Question: at which pressure does the density of AlCu2Ir (R3m) come to 11.684 g/cm³, within 0.020 g/cm³? I answer it with PET-OMAD-S calculations in UPET 0.3.1. I can only run the calculation at 0, 2.5, 5 and 7.5 GPa.

Starting point 7.5 GPa. Result: 11.829 g/cm³. So far the result is too high. I know that pressure raises the density. That points to 5 GPa, and there I got 11.697 g/cm³. That meets the target of 11.684 g/cm³, and I end the search.